Finding a set density of states near the Fermi level among crystals that contain rhenium

Search over 12 crystals that contain rhenium for a density of states near the Fermi level of 0.62 states/eV per atom, within 0.02 states/eV per atom. Method: SCAN. Program: VASP. One candidate per run. Before these calculations, all structures had been relaxed with PBEsol.

Known mean atomic mass for each candidate:

| candidate | structure | mean atomic mass (u) |
|---|---|---|
| Ba2ReWO6 | Fm-3m | 74.1 |
| AlRe2B2 | Cmmm | 84.2 |
| Y2Re4GeSnC2 | Amm2 | 113.8 |
| Pt2Re2SnSb | R3m | 167.2 |
| Mn2ReSnC | P4/mmm | 85.4 |
| Mn3In2Re3C2 | P-4m2 | 97.7 |
| Y2GaRe4GeC2 | Amm2 | 108.9 |
| ReSi | P2_13 | 107.1 |
| Re3B | Cmcm | 142.4 |
| ZnAlRe2 | P4/mmm | 116.2 |
| VRe3 | Cmmm | 152.4 |
| Y2Re4SiGeC2 | Amm2 | 104.7 |

In earlier data on crystals that contain rhenium, candidates whose mean atomic mass is higher mostly also have a density of states near the Fermi level that is higher. The next pick relies on this.

The search starts with Pt2Re2SnSb. The result is 0.69 states/eV per atom. The result is above the target. VRe3 has a lower mean atomic mass (152.4 u) and is tried next. It gives 0.80 states/eV per atom. The rule of thumb fails for VRe3. Its result lies further from the target. Other things than the mean atomic mass matter too. Search continues. Since the value exceeds the target, I took ZnAlRe2, whose mean atomic mass is lower at 116.2 u. The result was 0.84 states/eV per atom. ZnAlRe2 goes against the rule of thumb. Its result is further from the target. The mean atomic mass alone does not decide. The search continues. To lower the result, AlRe2B2 is taken next, with a lower mean atomic mass of 84.2 u. It gives 0.27 states/eV per atom. A straight line through the last two results puts the target at a mean atomic mass of about 103.8 u. Of the candidates left, Y2Re4SiGeC2 comes nearest, with 104.7 u. It gives 0.45 states/eV per atom. By a straight line through the two latest results, the target lies near a mean atomic mass of 124.1 u. Y2Re4GeSnC2 is closest among the rest, at 113.8 u, and gives 0.61 states/eV per atom. This crystal meets the target. Done.